Finding a crystal with a target minimum direct gap among crystals that contain phosphorus

We want to find which of 15 crystals that contain phosphorus has a minimum direct gap of 1.2 eV, within 0.1 eV. We calculate the minimum direct gap for one candidate at a time with r2SCAN in VASP. The table below lists the volume per atom for each candidate, taken from earlier calculations.

```json
[
  {"candidate": "In2BAsP2", "structure": "I-4m2", "volume per atom (Å³)": 21.180},
  {"candidate": "Sc2In2P3F3", "structure": "C2", "volume per atom (Å³)": 20.354},
  {"candidate": "Ba2SbPO6", "structure": "Fm-3m", "volume per atom (Å³)": 13.254},
  {"candidate": "Al2GaAs2P", "structure": "P3m1", "volume per atom (Å³)": 22.002},
  {"candidate": "In4SbAsP2", "structure": "P-42m", "volume per atom (Å³)": 28.639},
  {"candidate": "RhPSe", "structure": "P2_13", "volume per atom (Å³)": 16.469},
  {"candidate": "NaMgP", "structure": "P4/nmm", "volume per atom (Å³)": 21.141},
  {"candidate": "Ga3As2P", "structure": "Cmc2_1", "volume per atom (Å³)": 21.851},
  {"candidate": "CuPN2", "structure": "I-42d", "volume per atom (Å³)": 9.538},
  {"candidate": "Al2GaP3", "structure": "P3m1", "volume per atom (Å³)": 20.415},
  {"candidate": "LiPF6", "structure": "R-3", "volume per atom (Å³)": 10.482},
  {"candidate": "BiP", "structure": "wurtzite", "volume per atom (Å³)": 31.621},
  {"candidate": "LaP", "structure": "NiAs type", "volume per atom (Å³)": 28.608},
  {"candidate": "Cu3PSe4", "structure": "Pmn2_1", "volume per atom (Å³)": 20.397},
  {"candidate": "AlP", "structure": "wurtzite", "volume per atom (Å³)": 20.494}
]
```

For crystals that contain phosphorus, earlier results link a larger volume per atom to a smaller minimum direct gap in most cases, and this guides the choice. We start with CuPN2, whose minimum direct gap comes out at 2.4 eV. With the result above the target, we turn to a larger volume per atom. The candidate LiPF6 has a volume per atom of 10.482 Å³ and gives 9.2 eV. The result for LiPF6 moves away from the target, against the rule of thumb, so the volume per atom is not all that counts. We continue the search. Because the result is too high, we move to a larger volume per atom and choose BiP (31.621 Å³). Its result is 1.2 eV. The result falls within the tolerance, so this is the crystal the search is after.